# Finding the pressure that gives ZrNbCN (P4/mmm) a target Fermi velocity

At which pressure does the Fermi velocity of ZrNbCN (P4/mmm) come to 8.26 ×10⁵ m/s, within 0.02 ×10⁵ m/s? Calculations with PBEsol in VASP answer this. The data set covers 0, 4, 8, 12 and 16 GPa and no intermediate settings.

First, at 0 GPa: 7.89 ×10⁵ m/s. Starting from an end of the range produced a value that was too low, so all remaining candidates lie on one side. Next in line is 8 GPa, with a result of 8.10 ×10⁵ m/s. The change went the right way and fell short, so the search continues to 12 GPa, where the result is 8.19 ×10⁵ m/s. A linear estimate from the previous two runs gives about 15.1 GPa. Next comes 16 GPa, the nearest available setting, with 8.27 ×10⁵ m/s. This is within the tolerance, so the search ends here.